We want to find, among 11 films that contain sulfur, a crystal whose work function is 3.12 eV, allowing 0.10 eV. The work function is calculated for one candidate after another with PBEsol in VASP.

Earlier calculations give the mean nearest-neighbour distance of each candidate, as listed below.

| candidate | crystal structure | film | mean nearest-neighbour distance (Å) |
|---|---|---|---|
| Pb5TeSe2S2(11-20) | R-3m | 6.5 Å | 2.83 |
| PdSeS(010) | Pca2_1 | 5.7 Å | 2.24 |
| WSO(100) | Cmmm | 6.9 Å | 2.05 |
| Rb3AuHg2S3(100) | – | 10 Å, Hg at the surface | 2.79 |
| ScS(110) | rock salt | 3.6 Å | 2.44 |
| RhWS2O2(010) | Cmmm | 12.0 Å | 2.11 |
| CoSbS(100) | Pmn2_1 | 7.2 Å | 2.21 |
| LaS(001) | rock salt | 11.6 Å | 2.83 |
| NbS2(100) | rutile | 12.0 Å | 2.37 |
| CdSiCS(11-20) | P3m1 | 5.0 Å | 2.01 |
| CeTiS2(11-20) | R-3m | 3.7 Å | 2.44 |

For films that contain sulfur, earlier results suggest that where the mean nearest-neighbour distance is larger, the work function is mostly smaller. That points us toward the next candidate.

The search begins with WSO(100), whose work function turns out to be 5.06 eV. The result exceeds the target. Next comes ScS(110), with a larger mean nearest-neighbour distance of 2.44 Å, and it gives 3.16 eV. This is the crystal we were looking for, and the search ends here.